Calculations with PBEsol+D3(BJ) in SIESTA were used to determine the biaxial strain in the (001) plane at which LiInO2 (I4_1/amd) attains a density of 6.063 g/cm³, within 0.010 g/cm³. Only the settings -3, -1.5, 0, +1.5 and +3 % are accessible in the present set of runs.

We started at -1.5 %, which gives 6.027 g/cm³. At this stage the result was too low. It is known that stretching a crystal usually lowers its density, so -3 % was chosen next, giving 6.059 g/cm³. No further settings were tried, as this value falls within the tolerance. The search thus required two runs.